This entry searches 10 crystals that contain tungsten for a formation energy of -0.979 eV/atom, allowing a deviation of 0.030 eV/atom. Each candidate is calculated separately with LDA in SIESTA 5.4.2. Listed below is the mean nearest-neighbour distance of each candidate, as found in earlier calculations.

```
candidate	structure	mean nearest-neighbour distance (Å)
ReWSe2S2	P3m1	2.433
Ta6WB7	C2/m	2.244
NiWSi4	C2/m	2.337
Ti3Al2W3C4	P3m1	2.205
ReW2MoSe8	Pm	2.535
ReWMo2Te8	Pmm2	2.702
PtW	Pmma	2.719
WMoN2	P-6m2	2.139
W2Sn2Se7S	Pm	2.546
Ir2WMoO10	Cm	1.874
```

Within crystals that contain tungsten, earlier calculations show that a higher formation energy mostly accompanies a larger mean nearest-neighbour distance. Candidates are chosen with this in mind. Ir2WMoO10 is calculated first and gives -1.728 eV/atom. This is too low, so a crystal with a larger mean nearest-neighbour distance is taken next: Ta6WB7, whose mean nearest-neighbour distance is 2.244 Å. It gives -0.677 eV/atom. Drawing a straight line through the last two points, one expects the target at a mean nearest-neighbour distance of roughly 2.138 Å. WMoN2, with 2.139 Å, lies nearest to this and yields -0.959 eV/atom. Since this result is within the tolerance, the crystal in question is the one looked for.